Biaxial strain in the (001) plane as a means to set the minimum direct gap of Hf2SiGeO8 (I-4)

This section finds the biaxial strain in the (001) plane at which Hf2SiGeO8 (I-4) has a minimum direct gap of 5.002 eV, within 0.010 eV. The runs use SCAN in VASP. These calculations start from structures relaxed with r2SCAN. The calculations cover only the settings 0, +0.5, +1 and +1.5 %.

The first run, at 0 %, gives 5.266 eV.

Too high a result at the end of the range leaves only one direction open. The first run gave such a result. The next run therefore uses +1 %. It yields 5.092 eV.

By a linear estimate from the last two runs, the target lies at about +1.52 %. The next run is at +1.5 %, the closest setting. It gives 5.001 eV.

This is within the tolerance. The search ends here.